**Matching a target formation energy within crystals that contain arsenic**

Problem: which of 12 crystals that contain arsenic has a formation energy of -0.1535 eV/atom, within 0.0200 eV/atom? The formation energy is calculated with WC in GPAW, one candidate at a time. For all candidates, the mean atomic mass is given below:

| candidate | structure | mean atomic mass (u) |
|---|---|---|
| GaIn2Sb2As | Imm2 | 102.97 |
| Al3As2P | Cm | 43.63 |
| In3SbAs2 | P3m1 | 102.68 |
| Zn2AsI | R3m | 83.15 |
| Al3AsP2 | I-4m2 | 36.30 |
| Al3GaSb2As2 | P-4m2 | 68.00 |
| Al3AgAs2Se2 | P-4m2 | 62.08 |
| In3Sb2As | I-4m2 | 110.48 |
| Mg3AsP | Pmm2 | 35.76 |
| FeNiAs | P-62m | 63.15 |
| RuPbAsP | P3m1 | 103.54 |
| Al3Ga3Sb2As3P | P31m | 65.78 |

To choose the next candidate, use the trend seen earlier for crystals that contain arsenic: those with a higher mean atomic mass mostly have a higher formation energy.

1. Starting with Al3As2P, the result is -0.5006 eV/atom.
2. That is too low, so a crystal with a higher mean atomic mass comes next: Zn2AsI, with a mean atomic mass of 83.15 u. It gives -0.2941 eV/atom.
3. Drawing a straight line through the last two results gives a mean atomic mass of about 110.06 u for the target. Next, then, is In3Sb2As (110.48 u), with -0.1026 eV/atom.
4. By a linear estimate from the last two results, the target lies at a mean atomic mass near 103.22 u. Closest among the rest is GaIn2Sb2As, at 102.97 u, which gives -0.1011 eV/atom.
5. This is a step in the wrong direction: GaIn2Sb2As does not follow the rule of thumb, showing that mean atomic mass is not the only factor. The search continues. To bring the value down, In3SbAs2 is taken next, since its mean atomic mass is lower (102.68 u). The result is -0.1421 eV/atom.

Here the crystal meets the target of -0.1535 eV/atom, and no further candidates need checking.